### Searching films with (11-20) faces for a target ionisation energy

Which of 12 films with (11-20) faces has an ionisation energy of 6.06 eV, within 0.04 eV? We calculate the ionisation energy candidate by candidate with PBEsol+D3(BJ) in SIESTA 5.4.2. A relaxation with PBE precedes these calculations and fixes the structures. We take the band gap of each candidate from earlier calculations and collect it in the table below.

| candidate | crystal structure | film | band gap (eV) |
|---|---|---|---|
| LiAlO2(11-20) | R-3m | 5.7 Å | 3.5 |
| B2SbAs(11-20) | P3m1 | 3.6 Å | 1.0 |
| MgZn3O4(11-20) | P3m1 | 6.6 Å | 1.9 |
| MgZn3Se2S2(11-20) | P3m1 | 4.0 Å | 3.2 |
| GaInAsP(11-20) | R3m | 12.4 Å | 1.0 |
| Zn3GeO4(11-20) | R3m | 5.1 Å | 1.5 |
| AlInHgO4(11-20) | R3m | 8.4 Å | 1.1 |
| CdHgTeSe(11-20) | P3m1 | 9.1 Å | 1.3 |
| AlInCdO4(11-20) | R3m | 5.0 Å | 0.8 |
| ZnS(11-20) | R3m | 9.6 Å | 2.7 |
| Mg2SeS(11-20) | R3m | 6.2 Å | 2.8 |
| Al3Ga2Sb4As(11-20) | R3m | 4.3 Å | 1.4 |

Among films with (11-20) faces, a larger band gap mostly goes with a higher ionisation energy, according to earlier results. We use this to pick the next candidate.

We begin with MgZn3Se2S2(11-20) and find 6.29 eV. Since the result is too high, we go to a smaller band gap: ZnS(11-20), at 2.7 eV, gives 6.03 eV. The calculation for ZnS(11-20) gives 6.03 eV, which lies within the tolerance. The search ends after two runs.